To find the pressure at which MgZnO2 (P3m1) has a minimum direct gap of 2.16 eV (within 0.01 eV), I did a series of LAK runs with VASP 6.6.1. I should mention that the crystal structures were relaxed beforehand with PBE, not with the method used here. The set-up only allows runs at 0, 2.5, 5, 7.5 and 10 GPa, so I can't check any intermediate values.

At 10 GPa, the starting point, the result was 2.33 eV. The first run used a setting at one end of the range, and its result was too high. That leaves only the settings on one side, so I tried 5 GPa next, which gave 2.25 eV. Going by a straight line through the two most recent runs, the target should lie near -0.6 GPa. I used the nearest available setting, 0 GPa, which gave 2.16 eV. That falls within the tolerance, so no further runs were needed.